The search covers 9 crystals of space group Immm that contain chlorine for a minimum direct gap of 4.364 eV ± 0.100 eV. Each candidate is calculated separately with PBE in VASP. The candidates and their formation energies, from earlier calculations:

| candidate | formation energy (eV/atom) |
|---|---|
| K4AgCl5 | -1.653 |
| Na3BrCl2 | -1.766 |
| Cu3BrCl2 | -0.200 |
| K3BrCl2 | -1.927 |
| Cs3BrCl2 | -1.955 |
| Na4AgCl5 | -1.556 |
| Li4AgCl5 | -1.548 |
| Rb4AgCl5 | -1.631 |
| Ag3BrCl2 | -0.424 |

Among crystals of space group Immm that contain chlorine, a higher formation energy has mostly gone with a smaller minimum direct gap in earlier results. The search uses this to choose candidates. The search starts with K4AgCl5: minimum direct gap is 2.891 eV. To raise the value, Cs3BrCl2 (formation energy -1.955 eV/atom, so lower) is tried: 4.463 eV. The target is met within the tolerance, and this crystal ends the search.